Which of 9 crystals that contain oxygen has a band gap of 1.6 eV, within 0.1 eV? Candidates are calculated one at a time, using PW91 in GPAW 26.7.0. The structures were relaxed beforehand with PBE.

Below, each candidate appears with its known mean atomic mass.

\begin{tabular}{lrr}
\hline
candidate & structure & mean atomic mass (u) \\
\hline
BiFeO3 & R3c & 62.56 \\
LiTa2AgO6 & Cmmm & 57.27 \\
NaLiNb2O6 & R3 & 31.17 \\
Hf2SiGeO8 & I-4 & 48.81 \\
TiAlBi2O6 & P4/mmm & 58.88 \\
Mg3Hg5O8 & Pm & 75.24 \\
Ba2TiSnO6 & Amm2 & 53.72 \\
MgZn2O3 & Cm & 33.84 \\
YGaPdO4 & I4mm & 47.01 \\
\hline
\end{tabular}

Earlier results cover crystals that contain oxygen. In these, the band gap is mostly smaller where the mean atomic mass is higher. The search uses this as a guide.

BiFeO3 is calculated first. It gives 0.0 eV.

The value lies below the target. A candidate with a lower mean atomic mass is needed. Hf2SiGeO8, at 48.81 u, gives 4.4 eV.

A straight line through the last two results points to a mean atomic mass of roughly 57.56 u. Among those left, LiTa2AgO6 is nearest with 57.27 u. Its result is 1.6 eV.

This crystal meets the target of 1.6 eV. The search stops.